We are looking among 14 crystals that contain germanium for one with an effective electron mass of 0.32 mₑ, give or take 0.02 mₑ. Each candidate is calculated separately with PBE in GPAW 26.7.0. Earlier calculations provide the band gap for every candidate, listed in the following table.

| candidate | band gap (eV) |
|---|---|
| HfSiGe3SnN8 (Pm) | 1.44 |
| SiGeO4 (Pmmm) | 2.37 |
| Zn2Cd2GeSnO8 (Pmm2) | 0.52 |
| Ge3SnO8 (Pmmm) | 0.71 |
| HfGeO4 (P2/c) | 3.33 |
| ZrHfSiGeO8 (I-4m2) | 4.58 |
| SiGeO4 (P-3m1) | 3.65 |
| SiGePb2C4 (P3m1) | 0.35 |
| ZrTiGe2O6 (Fm-3m) | 1.64 |
| MgCdGe2P4 (I-4) | 1.17 |
| Be2SiGeAs4 (I-4) | 0.59 |
| Si2GeSnO8 (Cmm2) | 2.11 |
| ScTaGe2O6 (Fm-3m) | 1.60 |
| ZnIn2GeO6 (R-3) | 1.21 |

Earlier results for crystals that contain germanium show that those with a larger band gap mostly have a larger effective electron mass. We use this to choose the next candidate. First up is ZnIn2GeO6, which gives 0.17 mₑ. Since that is too low, we choose SiGeO4 (Pmmm), with a larger band gap of 2.37 eV, and obtain 0.32 mₑ. So this crystal is the one we were looking for.